Which of the crystals of space group Imm2 meets a target effective electron mass

Calculations with r2SCAN in the unnamed plane-wave code search 13 crystals of space group Imm2 for an effective electron mass of 0.43 mₑ, within 0.02 mₑ, one candidate at a time. Earlier calculations give the band gap of each candidate, as the table below lists.

| candidate | band gap (eV) |
|---|---|
| NaLi3Cu4O4 | 1.57 |
| Ga5AsP3N | 0.87 |
| ScGa2InS6 | 0.56 |
| ZnCd2Te3 | 1.28 |
| ZnCd2Se3 | 1.19 |
| YScAl2O6 | 4.36 |
| MgZn4O5 | 1.56 |
| Y3AlInN5 | 1.35 |
| Ga2In3P5 | 1.32 |
| YScInN3 | 1.60 |
| Zn5TeSe3S | 1.60 |
| ZnCd2S3 | 1.77 |
| SrHfGa2O6 | 3.84 |

Among crystals of space group Imm2, a larger band gap mostly goes with a larger effective electron mass, as earlier results show. The search uses this to pick candidates.

1. The search starts with MgZn4O5, whose effective electron mass comes out at 0.23 mₑ.
2. The result falls short of the target. We turn to a crystal with a larger band gap, YScInN3 with 1.60 eV, and obtain 0.42 mₑ.

This matches the target of 0.43 mₑ, and the search stops after two runs.